The task is to find the strain along [100] under uniaxial stress that brings the volume per atom of Sr2RuSnO6 (C2/m) to 13.31 Å³, within 0.01 Å³. Each run is a calculation with SevenNet-l3i5 in SevenNet. The calculations are limited to the settings -1, -0.5, 0, +0.5 and +1 %.

We begin at -1 %. The result is 13.23 Å³. We have a value that is too low. It is known that stretching a crystal usually gives it more volume. That points the search toward -0.5 %. With -0.5 % we obtain 13.25 Å³. From the last two points, a straight line predicts the target at roughly +1.00 %. We choose +1 %, which is closest. The result is 13.31 Å³. This lies within the tolerance, so we are done.